This search looks for a maximum zone-centre phonon frequency without LO shift of 329 cm⁻¹, within 40 cm⁻¹, among 12 crystals of three elements. Each candidate is calculated in turn with PBE in the unnamed plane-wave code. The following table lists the mean nearest-neighbour distance of every candidate from earlier calculations.

<table>
<tr><th>candidate</th><th>mean nearest-neighbour distance (Å)</th></tr>
<tr><td>NbSiC2 (P6_3mc)</td><td>1.967</td></tr>
<tr><td>Ga2AsP (C2)</td><td>2.417</td></tr>
<tr><td>CoWSi4 (P4/mmm)</td><td>2.358</td></tr>
<tr><td>AsPO5 (Cc)</td><td>1.588</td></tr>
<tr><td>LiYTe2 (R3m)</td><td>2.862</td></tr>
<tr><td>MgPbS2 (I4/mcm)</td><td>2.664</td></tr>
<tr><td>Si2PbN4 (I-42d)</td><td>1.814</td></tr>
<tr><td>NaHO (Cmcm)</td><td>1.425</td></tr>
<tr><td>AlGa4N5 (I-4m2)</td><td>1.950</td></tr>
<tr><td>MgNi3O4 (Pm-3n)</td><td>1.941</td></tr>
<tr><td>ZrGeO4 (P2/c)</td><td>1.933</td></tr>
<tr><td>Mn3GaP (Pm-3m)</td><td>2.374</td></tr>
</table>

Earlier results for crystals of three elements show that a larger mean nearest-neighbour distance mostly goes with a lower maximum zone-centre phonon frequency without LO shift. This trend guides the choice of candidates.

AsPO5 is calculated first. The result is 1307 cm⁻¹.

Since the value is above the target, we try NbSiC2, with a larger mean nearest-neighbour distance of 1.967 Å. This gives 688 cm⁻¹.

A straight line through the last two results puts the target at a mean nearest-neighbour distance of about 2.187 Å. Among the remaining candidates, CoWSi4 comes nearest, at 2.358 Å. It gives 424 cm⁻¹.

The last two results define a straight line. It meets the target at a mean nearest-neighbour distance of roughly 2.499 Å. We take Ga2AsP (2.417 Å), the nearest candidate left, and obtain 344 cm⁻¹.

It matches 329 cm⁻¹ within the tolerance. The search ends after four runs.